### Screening single layers for a wanted in-plane Young's modulus

We look among 12 single layers for an in-plane Young's modulus of 59 N/m within 4 N/m, calculating one candidate after another with r2SCAN in the unnamed plane-wave code. Mean nearest-neighbour distance for each candidate, from earlier calculations:

```
candidate    mean nearest-neighbour distance (Å)
Al4Ga2Se3S3                                2.371
Zr3SnS8                                    2.573
BN                                         1.443
ZrMoP2Cl2                                  2.462
TiTeS                                      2.536
InTe                                       2.823
CrClO                                      2.094
PbICl                                      3.023
Bi2S3                                      2.623
HfSe2                                      2.675
NiBr2                                      2.547
WSe2                                       2.534
```

In earlier results for single layers, mean nearest-neighbour distances and in-plane Young's moduli mostly move in opposite directions, a larger mean nearest-neighbour distance going with a lower in-plane Young's modulus. This guides the choice.

NiBr2 comes first and yields 50 N/m. Too low. Next is WSe2, whose mean nearest-neighbour distance is smaller (2.534 Å). Result: 124 N/m. To come down, the search turns to a larger mean nearest-neighbour distance: TiTeS (mean nearest-neighbour distance 2.536 Å) yields 60 N/m. The result meets 59 N/m within the tolerance, and this crystal is the one looked for.